Finding the share of Nb replaced by Ta that gives NbN (I4_1md) a chosen lattice parameter c

Using SevenNet-0 in SevenNet, I searched for the share of Nb replaced by Ta at which NbN (I4_1md) has a lattice parameter c of 10.220 Å, with a tolerance of 0.003 Å. Only a fixed set of settings was available for the calculations, namely 0, 25, 50, 75 and 100 %, so the answer has to be one of these.

The first run, at 75 %, gives 10.226 Å. The value is above the target, but with only one result the direction is unclear, so I tried 25 % next, which gives 10.261 Å. The last step went the wrong way, so the next run was on the other side, at 100 %. It gives 10.209 Å. None of the available settings met the tolerance. The target, 10.220 Å, lies between the results for 75 % and 100 %, two neighbouring settings, and 75 % comes closest with 10.226 Å. Drawing a straight line between the two results gives an estimate of about 84 % for the target.